### Search among crystals of space group Pmm2 for a target band gap

Which of 10 crystals of space group Pmm2 has a band gap of 1.529 eV, within 0.100 eV? The band gap is calculated with PBEsol in Quantum ESPRESSO, one candidate at a time. The crystal structures were relaxed beforehand with PBE.

For every candidate the mean atomic mass is available beforehand:

| candidate | mean atomic mass (u) |
|---|---|
| LiNbSO | 37.0 |
| GaInSbP | 84.3 |
| Sr2ScTaO6 | 49.7 |
| Y2Zn4CoPb4 | 120.6 |
| Mg2ScTaO6 | 37.1 |
| Ba2ScTaO6 | 59.7 |
| Ni2PtSi | 85.1 |
| Zr3HfO8 | 48.3 |
| Ca2ScTaO6 | 40.2 |
| Co2NiCu | 60.0 |

In earlier results for crystals of space group Pmm2, those whose mean atomic mass is higher mostly have a smaller band gap. The selection follows this rule, restricted to crystals of space group Pmm2.

First candidate: GaInSbP, giving 0.000 eV. Below target, so a lower mean atomic mass is needed. Ba2ScTaO6, at 59.7 u, gives 1.413 eV. This is too low, so a crystal with a lower mean atomic mass is next: Sr2ScTaO6, with 49.7 u. It gives 1.563 eV. This matches the target of 1.529 eV within the tolerance, so the crystal is the one looked for.